Adjusting the biaxial strain in the (001) plane to set the density of SrNb2O6 (P4/mmm)

Using PBEsol in SIESTA, we look for the biaxial strain in the (001) plane at which the density of SrNb2O6 (P4/mmm) equals 4.801 g/cm³ to within 0.008 g/cm³. For this question the available settings are 0, +0.75, +1.5 and +2.25 %. Intermediate values cannot be run.

The first run, at 0 %, gives 4.970 g/cm³. The result so far is too high, and stretching a crystal usually lowers its density. On that basis the search continues with +0.75 %, which returns 4.915 g/cm³. A straight line through the last two runs reaches the target at about +2.30 %. The nearest available setting is +2.25 %, which gives 4.803 g/cm³. Since this is within the tolerance, we stop here.